The goal is to find the biaxial strain in the (001) plane at which the band gap of ZrSi3O8 (P-4m2) comes to 4.554 eV, give or take 0.020 eV. The tool for this is PBEsol, run in CP2K. Runs were possible at a fixed set of values, namely -3, -1.5, 0, +1.5 and +3 %.

At 0 %, the first calculation yields 4.860 eV. The value is too high. One run cannot tell us the direction, so we try +1.5 % next. The result is 4.939 eV. That step moved away from the target. The next run goes to the other side, at -1.5 %. The result is 4.734 eV. By a linear estimate, the target lies near -4.1 %. The next run uses the closest setting, -3 %. It returns 4.567 eV. That is within the tolerance, so the search ends here.

Here are all the runs, in the order they were carried out.

| strain (%) | band gap (eV) |
|---|---|
| 0 | 4.860 |
| 1.5 | 4.939 |
| -1.5 | 4.734 |
| -3 | 4.567 |